**A target minimum direct gap among crystals that contain zirconium**

Among 14 crystals that contain zirconium, which has a minimum direct gap of 2.35 eV? We accept a deviation of 0.10 eV. The minimum direct gap comes from PBEsol calculations in GPAW, one candidate at a time.

We already know the formation energies from earlier calculations. They are:

| candidate | structure | formation energy (eV/atom) |
|---|---|---|
| Zr3SnO8 | R-3 | -2.959 |
| ZrHfO4 | Pmc2_1 | -3.339 |
| SrZrSnPbO6 | P4/mmm | -2.396 |
| Zr2HfSiO8 | Immm | -3.193 |
| Zr3HfO8 | Pmm2 | -3.527 |
| Na2ZrMoO6 | R3 | -2.440 |
| ZrGe2SnO6 | I4mm | -1.794 |
| SrZrN2 | R-3m | -1.464 |
| Zr5SiN8 | F-43m | -1.457 |
| Sr3ZrTi2O9 | P-3m1 | -3.267 |
| ZrGe3O8 | C222 | -2.076 |
| BaCaZr2O6 | Amm2 | -3.316 |
| Ca2ZrSnO6 | I4/m | -2.823 |
| ZrTeO5 | Amm2 | -1.891 |

Among crystals that contain zirconium, those with a higher formation energy mostly have a smaller minimum direct gap, according to earlier results. The search follows this.

The first calculation, for SrZrN2, gives a minimum direct gap of 0.69 eV. Since the value is too low, the next candidate has a lower formation energy. That is SrZrSnPbO6, with -2.396 eV/atom. Its result is 2.33 eV. This is the crystal we looked for.